## Search over pressure for a given density of AlIn4BN6 (P3m1)

The aim is to find the pressure at which the density of AlIn4BN6 (P3m1) reaches 6.40 g/cm³, within 0.03 g/cm³. This is determined from CHGNet 0.3.0 calculations in the chgnet package. No runs can be made at settings other than 0, 4, 8, 12 and 16 GPa.

The first run, at 0 GPa, gives 5.96 g/cm³. So far the result is too low. It is known that pressure raises the density. This points to 8 GPa as the next setting, and it gives 6.27 g/cm³. The last two runs define a straight line that meets the target at about 11.4 GPa. Running at the nearest available setting, 12 GPa, gives 6.40 g/cm³. This meets the target within the tolerance. The search ends after three runs.

For reference, all runs are tabulated below in the order of execution.

| pressure (GPa) | density (g/cm³) |
|---|---|
| 0 | 5.96 |
| 8 | 6.27 |
| 12 | 6.40 |